### Locating the biaxial strain in its plane that gives ZrSnS4 (single layer) a chosen band gap

This brief seeks the biaxial strain in its plane that brings the band gap of ZrSnS4 (single layer) to 0.19 eV within 0.01 eV, using PBEsol in FLEUR. Runs can be performed only at -0.5, 0, +0.5 and +1 %.

Starting at 0 % gives 0.22 eV.
Too high, but a single run cannot show which way to go. A second run at -0.5 % gives 0.19 eV.
That is close enough to 0.19 eV, and the search finishes here.